## Strain along [001] under uniaxial stress as a control on the band gap of Mg3ZnO4 (P4/mmm)

For Mg3ZnO4 (P4/mmm), we search for the strain along [001] under uniaxial stress that yields a band gap of 4.927 eV within 0.020 eV, running HSE06@PBE calculations in GPAW 26.7.0. The crystal structures rest on a relaxation with LDA, carried out before the present calculations. Only the settings -4.5, -3, -1.5 and 0 % enter the calculations, so the answer must come from among them.

The search starts at 0 %, where the result is 4.790 eV.

With the first run at the edge of the range and its value too low, every remaining candidate lies on one side. The search turns to −1.5 % and obtains 4.919 eV.

This is within the tolerance of the target value, so the search ends.